The runs below search for the biaxial strain in the (0001) plane that gives ZrHfSe3S (P3m1) a volume per atom of 23.875 Å³, allowing 0.060 Å³ either way. They were done with PBE+D3(BJ) in VASP 6.6.1. The settings covered by the runs are -1.5, -0.75, 0, +0.75 and +1.5 %. No other settings can be checked with this data.

Starting at 0 %, the calculation gives 23.633 Å³.

The current value is too low, and stretching a crystal usually gives it more volume. The search therefore moves to +0.75 %, which gives 23.916 Å³.

Since this falls within the tolerance, the search is complete.